At which uniaxial strain along z does the band gap of Al2O3 (corundum) reach 5.89 eV, within 0.01 eV? Calculations with PBE in the unnamed code answer this. We can compute results at -3, -2.25, -1.5, -0.75 and 0 %, and at no other setting.

We start at -2.25 %. The result is 5.94 eV.
The result exceeds the target. We need a second point to find the direction. At -1.5 % we get 5.91 eV.
A straight line through the last two runs reaches the target at about -1.00 %. The nearest available setting is -0.75 %. It gives 5.88 eV.
This meets the target of 5.89 eV within the tolerance. The search ends after three runs.